Tuning the in-plane stress of MgZnCu6 (P4/mmm) by biaxial strain in the (110) plane

We want to find the biaxial strain in the (110) plane at which MgZnCu6 (P4/mmm) has an in-plane stress of 1.6 GPa, within 0.4 GPa. The runs are done with PBEsol, using VASP. The calculations are limited to a fixed set of settings, namely -1.6, -0.8, +0.8 and +1.6 %, and no values in between are available.

Starting at -0.8 %, we find -1.9 GPa. The value so far is too low. Since more stretching needs more tensile stress, the next setting should lie on the side this indicates, and so we take +1.6 %, which gives 3.6 GPa. From a linear estimate based on the last two runs, the target should lie near +0.73 %. The run at +0.8 %, as close as the settings allow, gives 1.8 GPa. The result is close enough to the target of 1.6 GPa, and no further runs are needed.